This section identifies which of 10 crystals with the zinc-blende structure has an elastic constant C11 of 94.0 GPa, within 5.0 GPa. We calculated candidates one by one with MACE-MPA-0 in MACE 0.3.16.

Earlier calculations provide the mean nearest-neighbour distance for all candidates. The table lists them.

\begin{tabular}{lr}
\hline
candidate & mean nearest-neighbour distance (Å) \\
\hline
ScN & 2.1228 \\
CdTe & 2.8811 \\
CdO & 2.2302 \\
GaAs & 2.4851 \\
CdS & 2.5755 \\
SiSn & 2.6073 \\
BAs & 2.0811 \\
BeSe & 2.2598 \\
CdSe & 2.6998 \\
InN & 2.1918 \\
\hline
\end{tabular}

Earlier results for crystals with the zinc-blende structure show that those with a larger mean nearest-neighbour distance mostly have a lower elastic constant C11. We used this to guide the choice.

The first calculation, for CdS, gives 60.1 GPa.

The value is too low. The next candidate, GaAs, has a smaller mean nearest-neighbour distance of 2.4851 Å and gives 92.0 GPa.

It is therefore the crystal we were looking for. The search took two runs.